### Locating a wanted net spin moment per atom among crystals of space group C2/m

We look for the crystal among 11 crystals of space group C2/m whose net spin moment per atom is 0.378 μB, within 0.040 μB, and calculate the net spin moment per atom of one candidate at a time with LDA in FLEUR. We take the geometries from an earlier relaxation with PBEsol.

Previous calculations fix the density of states near the Fermi level of every candidate. The table below gathers these results.

| candidate | DOS within 0.2 eV of the Fermi level (states/eV per atom) |
|---|---|
| FeCo2Ni3 | 1.1 |
| CoCu5 | 0.9 |
| Ni3Cu4 | 0.8 |
| MnCoGe2 | 0.7 |
| Co3NiIr2 | 1.4 |
| Co5NiIr2 | 1.4 |
| MnCrB8 | 0.2 |
| AlRuBi2O6 | 0.4 |
| Ni2Cu2Ru | 1.5 |
| CoCuAu2 | 1.1 |
| Co2NiPt3 | 1.1 |

Earlier results for crystals of space group C2/m show that those with a higher density of states near the Fermi level mostly have a larger net spin moment per atom, and this guides the choice of the next candidate. The first candidate is CoCu5, and its net spin moment per atom is 0.191 μB. That is too low, so the next candidate has a higher density of states near the Fermi level: CoCuAu2, at 1.1 states/eV per atom. It gives 0.405 μB. This matches the target of 0.378 μB, and the search stops after two runs.